To establish the share of Ca replaced by Ba that gives CaS (rock salt) a volume per atom of 24.9 Å³ (tolerance 0.5 Å³), a series of PBEsol calculations was performed with VASP. Runs are available at 0, 25, 50, 75 and 100 % and at no other settings.

The first calculation, at 100 %, gave 31.7 Å³. An extreme setting was used for the first run, and its value exceeded the target. The remaining candidates therefore all lay to one side of it. Moving to 50 % gave 27.7 Å³. A straight line through the last two points reaches the target at about 15 %. The nearest available setting is 25 %, which gave 25.2 Å³. With this value inside the tolerance, the search was concluded.